Finding the pressure that gives GaAuCl4 (C2/m) the band gap we want

Suppose we want the band gap of GaAuCl4 (C2/m) to be 2.429 eV, give or take 0.050 eV. What pressure is needed? Calculations with r2SCAN+rVV10, using VASP 6.6.1, will tell us. These calculations start from crystal structures that had been relaxed with another method, namely PBE+D3(BJ). Runs are possible at 0, 0.5, 1 and 2 GPa, and at no other settings in between or beyond these.

At 0 GPa, the first run comes out at 1.343 eV.
As the first run was made at an end of the range and fell short, there is just one direction left to explore. Trying 1 GPa gives 1.533 eV.
The last step went the right way but not far enough, so we go further, to 2 GPa. This gives 2.438 eV.
That meets the target: at 2 GPa the value is 2.438 eV.